The task in this exercise is to find the biaxial strain in the (001) plane that brings the volume per atom of FeNi3 (Cu3Au type) to 11.22 Å³, to within 0.01 Å³, using EAM as implemented in LAMMPS 22 Jul 2025. Calculations are available only at the following settings: -1.2, 0, +1.2 and +2.4 %.

We begin at +1.2 % and obtain 11.17 Å³. The value so far is too low. Because stretching a crystal usually gives it more volume, the next setting should lie on the side this indicates, so we try +2.4 %. It gives 11.22 Å³. This is within the tolerance, so the search ends.